Which of 10 crystals that contain strontium has a formation energy of −1.224 eV/atom, within 0.100 eV/atom? The formation energy is calculated with MACE-MPA-0 in MACE 0.3.16, one candidate at a time. For each candidate, the volume per atom is already available from previous calculations.

| candidate | structure | volume per atom (Å³) |
|---|---|---|
| BaSrZr2O6 | I-42m | 14.9 |
| SrCaSb | I4/mmm | 34.8 |
| SrCa3Hf2Sn2O12 | P-4 | 13.3 |
| Sr2TiRuS6 | I4/m | 20.8 |
| SrPI | I4mm | 33.5 |
| Ba3SrNb2O9 | P-3m1 | 16.4 |
| SrAuSi3 | I4mm | 19.8 |
| Sr6Si2SO | C2/m | 29.5 |
| BaSr2Hf3O9 | Cmmm | 14.4 |
| Sr2HfTiO6 | Amm2 | 13.4 |

Previous results for crystals that contain strontium relate the two properties. Those with a larger volume per atom mostly have a higher formation energy, and this directs the choice.

SrPI is calculated first and gives a formation energy of −0.793 eV/atom.

The result exceeds the target. The next candidate should have a smaller volume per atom, and Sr6Si2SO, at 29.5 Å³, is chosen. It yields −1.109 eV/atom.

This is too high, so a crystal with a smaller volume per atom is next: Sr2TiRuS6, with 20.8 Å³. It gives −1.168 eV/atom.

The target was −1.224 eV/atom. This crystal meets it within the tolerance, so the search stops here.